For SiGeSn2O8 (Pmmm), the volume per atom depends on the biaxial strain in the (100) plane. Using MACE-MPA-0 in MACE, we search for the biaxial strain in the (100) plane that gives 10.82 Å³, within 0.02 Å³. Consider only -1, 0, +1 and +2 %, since runs at any other setting are not possible here.

At -1 %, the calculation yields 10.68 Å³.
With the value too low, the next setting is chosen on the side indicated by the fact that stretching a crystal usually gives it more volume. This is +1 %, and the result is 10.95 Å³.
Drawing a straight line through the last two results puts the target near 0.0 %. The closest setting available is 0 %. It gives 10.81 Å³.
The value is accepted. In total, three runs were made.